Here the biaxial strain in the (10-10) plane serves as the setting to be tuned. The goal is a volume per atom of 8.505 Å³ for Al2O3 (R-3c), within 0.020 Å³, as calculated with PBE in VASP. Only the settings -2.4, -1.6, -0.8 and 0 % are accessible in the calculations.

A first calculation is made at 0 %. It yields 8.755 Å³.

The last result was too high. The correction follows from the fact that stretching a crystal usually gives it more volume. The next run was made at -1.6 %. This gave 8.559 Å³.

A straight line through the last two runs reaches the target at about -2.04 %. The nearest available setting is -2.4 %, which gives 8.465 Å³.

The search ends without a setting that meets the target. The results for the neighbouring settings -2.4 % and -1.6 % enclose the target of 8.505 Å³. Both lie outside the tolerance. The better of the two is -2.4 %, which gives 8.465 Å³. Interpolating linearly between them gives about -2.06 % for the target.